Target: a density of 4.989 g/cm³ for GaAs (zinc blende), within 0.006 g/cm³. The strain along [110] under uniaxial stress is varied in PET-OMat-S runs with UPET. The only available settings are -2.4, -1.2, 0, +1.2 and +2.4 %.

At +1.2 %, the first run gives 5.007 g/cm³.

Because stretching a crystal usually lowers its density, a value that is too high points to +2.4 % as the next setting. It gives 4.976 g/cm³. The search ends without a match. Of +1.2 % and +2.4 %, whose results enclose the target 4.989 g/cm³, +2.4 % is closer with 4.976 g/cm³, but still outside tolerance. A linear estimate places the target at about +1.9 %.